Shear strain between [110] and [001] and the band gap of CdSiAs2 (I-42d)

This part of the data set records a search for the shear strain between [110] and [001] that brings the band gap of CdSiAs2 (I-42d) to 1.41 eV, to within 0.01 eV, using calculations with HSE06 in the unnamed plane-wave code. Runs can be carried out at 0, +1.5, +3 and +4.5 % and at no other settings.

The initial run is made at 0 % and gives 1.43 eV. The search began at one end of the settings, where the result turned out too high. Only one direction was left open after that, and the following run, at +1.5 %, gave 1.41 eV. That result lies close enough to the target of 1.41 eV, and no further runs were needed.